**Search among films with (0001) faces for a given minimum direct gap**

Which of 9 films with (0001) faces has a minimum direct gap of 0.43 eV, within 0.10 eV? Runs with LDA in Quantum ESPRESSO test one candidate at a time.

The candidates and their mean nearest-neighbour distance, as known from earlier calculations, are as follows.

```
candidate      crystal structure                    film  mean nearest-neighbour distance (Å)
In2O3(0001)                 R-3c                   9.6 Å                               2.0557
Al2O3(0001)                    –  9 Å, Al at the surface                               1.7847
Ge3N4(0001)               P6_3/m                   6.1 Å                               1.7694
K3P(0001)               P6_3/mmc                  14.6 Å                               3.2109
LiNbO3(0001)                 R-3                   4.6 Å                               1.8890
Te(0001)                  P3_121                   6.0 Å                               3.0087
Al3InO6(0001)                  –  9 Å, In at the surface                               1.8229
Si3N4(0001)               P6_3/m                   5.8 Å                               1.6524
CdSnO3(0001)                 R-3                  14.8 Å                               2.0682
```

For films with (0001) faces, earlier results link mean nearest-neighbour distance and minimum direct gap. A larger mean nearest-neighbour distance mostly comes with a smaller minimum direct gap. The choice below follows this.

1. Run 1 is for LiNbO3(0001). It gives 4.10 eV.
2. This is too high. The next choice is Te(0001), whose mean nearest-neighbour distance is larger, at 3.0087 Å. It gives 1.04 eV.
3. Above the target. Next candidate: K3P(0001), with a larger mean nearest-neighbour distance of 3.2109 Å. Result: 0.47 eV.

The result is within the tolerance. This crystal is the answer. The search took three runs.